A minimum direct gap of 6.02 eV, within 0.20 eV, is the target for a search among 14 crystals that contain barium. Each candidate is calculated in turn with PBE0@PBE in GPAW. The geometries used here were obtained from an earlier relaxation with PBE.

The table below lists the known mean atomic mass of each candidate.

```
candidate      structure  mean atomic mass (u)
BaSr2Hf4PbO12     I4/mmm                 71.29
BaCaYPO6           F-43m                 39.33
Ba2LaNbSe6          C2/m                 98.03
BaSrHf2O6         P4/mmm                 67.79
BaMgC2O6            R-3c                 28.17
Ba4HfO6             R-3c                 74.89
BaCaZr2O6         P4/mmm                 45.59
BaSn2PbO6         P4/mmm                 67.79
BaGa2As2          P2_1/c                 85.32
BaCd2P2            P-3m1                 84.82
Ba2LaNbO6          Fm-3m                 60.25
BaBrCl            P4/nmm                 84.23
Ba2LaSbO6            R-3                 63.13
BaF2            fluorite                 58.44
```

Among crystals that contain barium, a higher mean atomic mass has mostly gone with a smaller minimum direct gap in earlier results. The choice of candidate is guided by this.

1. For Ba2LaSbO6, the first candidate, a minimum direct gap of 6.43 eV is obtained.
2. With the result too high, BaSrHf2O6 is calculated next, as its mean atomic mass of 67.79 u is higher. The value obtained is 6.39 eV.
3. A higher mean atomic mass is sought because the last value is too high. The candidate Ba4HfO6 (74.89 u) is taken and gives 5.37 eV.
4. By linear estimate, the target corresponds to a mean atomic mass of about 70.37 u. The next candidate is therefore BaSr2Hf4PbO12, whose mean atomic mass is 71.29 u. It gives 5.87 eV.

This is the crystal that was looked for. The search is concluded after four runs.